Which of 8 crystals of space group P4/mmm has a maximum lasting d-shell moment of 0.723 μB, within 0.070 μB? To answer this, the maximum lasting d-shell moment is calculated with PBEsol+DMFT in w2dynamics for one candidate after another. Structural relaxation was done in advance with PBEsol, and these calculations start from the relaxed structures. DMFT describes the paramagnet at 600 K.

From earlier calculations, the maximum instantaneous d-shell moment is already known for each candidate. The values are as follows.

```
candidate	max. instantaneous moment of a d shell (μB)
FeCo2Pd	2.704
TaNbFe6	1.896
FeNiPd2	3.013
FeCo2Ni	2.494
ZnFe2Co4Si	2.738
CoPt	1.778
FeCo2Pt	2.628
Ti4Al3CoCu8	1.692
```

The selection is guided by a trend seen in earlier results for crystals of space group P4/mmm: a larger maximum instantaneous d-shell moment mostly comes with a larger maximum lasting d-shell moment.

A first calculation for FeNiPd2 gives a maximum lasting d-shell moment of 2.886 μB. The result is above the target. We therefore move to a crystal with a smaller maximum instantaneous d-shell moment, namely Ti4Al3CoCu8 (1.692 μB), which gives 0.745 μB. With 0.745 μB, Ti4Al3CoCu8 meets the target of 0.723 μB. This took two runs.